### Looking among crystals of space group P-6m2 for a set elastic constant C12

Of 12 crystals of space group P-6m2, one is sought whose elastic constant C12 is 192.0 GPa, within 4.0 GPa. Runs use PET-OMAD-S in UPET, one candidate after another.

Each candidate has a known mean nearest-neighbour distance from earlier calculations. They are as follows.

| candidate | mean nearest-neighbour distance (Å) |
|---|---|
| Hf3MoN4 | 2.20 |
| Al2CuPt | 2.58 |
| TaWMoAs3 | 2.55 |
| TaMo4CN4 | 2.17 |
| In2Ag3Au3 | 2.91 |
| TaNb4CN4 | 2.21 |
| Ti6InPb | 2.89 |
| VWN2 | 2.11 |
| LaSb2As3 | 2.92 |
| TiWSi2 | 2.57 |
| Ta2NbCN2 | 2.22 |
| Ta3MoN4 | 2.20 |

Earlier results for crystals of space group P-6m2 show that those with a larger mean nearest-neighbour distance mostly have a lower elastic constant C12. This guides the choice here, though the rule is drawn from crystals of space group P-6m2 only. Ta2NbCN2 is calculated first and gives 167.9 GPa. That is too low, so next comes a crystal with a smaller mean nearest-neighbour distance: VWN2, at 2.11 Å. It gives 190.7 GPa. Having found the crystal that meets the target, the search stops after two runs.